We look for the biaxial strain in the (001) plane at which the mean nearest-neighbour distance of ZnO (P4/mmm) reaches 2.0487 Å within 0.0050 Å, and answer this with rVV10 calculations in the unnamed plane-wave code. The available settings are -2.4, -1.2, 0, +1.2 and +2.4 %, and no others.

The first run, at 0 %, gives 2.0225 Å.

So far the result is too low, and stretching a crystal usually moves its atoms apart. The search therefore continues with +2.4 % and obtains 2.0710 Å.

Drawing a straight line through the last two results, we expect the target at about +1.3 %. The nearest setting, +1.2 %, yields 2.0467 Å.

This is close enough to the target of 2.0487 Å, which ends the search after three runs.